The task is to pick from 9 crystals that contain oxygen one whose band gap is 1.6 eV, to within 0.1 eV. I run PBEsol calculations in GPAW for one candidate after another. I start from the mean nearest-neighbour distances found in earlier calculations, listed here for each candidate.

| candidate | mean nearest-neighbour distance (Å) |
|---|---|
| BiPO4 (P2_1/c) | 1.6936 |
| HfFe2PbO6 (R3) | 2.0181 |
| BaSrTi2O6 (I4mm) | 2.0880 |
| SnSiO4 (P321) | 1.7507 |
| Zn8SeS6O (F-43m) | 2.2257 |
| Mg2Ge3Sn3O8 (Pm) | 2.0157 |
| ZnGe2SnO7 (C2) | 1.8156 |
| KYSO (Pmm2) | 2.3990 |
| La2TaNbO8 (C2) | 1.9777 |

Among crystals that contain oxygen, a larger mean nearest-neighbour distance has mostly gone with a smaller band gap in earlier results, and this guides my choice.

1. I start with SnSiO4, whose band gap comes out as 2.3 eV.
2. To bring the value down I need a larger mean nearest-neighbour distance, so I calculate ZnGe2SnO7 (1.8156 Å) and find 2.0 eV.
3. Linear estimate: a mean nearest-neighbour distance of about 1.9021 Å. Among the remaining crystals La2TaNbO8 is closest, with 1.9777 Å, and I find 3.7 eV.
4. The value for La2TaNbO8 moved the wrong way. The mean nearest-neighbour distance is clearly not the only thing that counts, and I continue. To bring the value down I need a larger mean nearest-neighbour distance, so I calculate KYSO (2.3990 Å) and find 1.6 eV.

That matches the target of 1.6 eV within the tolerance, so I stop here.